At which biaxial strain in the (0001) plane does the density of GaAgO2 (R-3m) come to 7.12 g/cm³, within 0.01 g/cm³? I answered this with PBEsol calculations in VASP 6.6.1. Runs can be done at 0, +0.75, +1.5 and +2.25 % and at no other setting.

The first run, at 0 %, gave 7.29 g/cm³.

The value so far is too high. Since stretching a crystal usually lowers its density, I moved to +1.5 %, which gave 7.12 g/cm³. Since this lies within the tolerance, no further runs were needed. The search took two runs in total.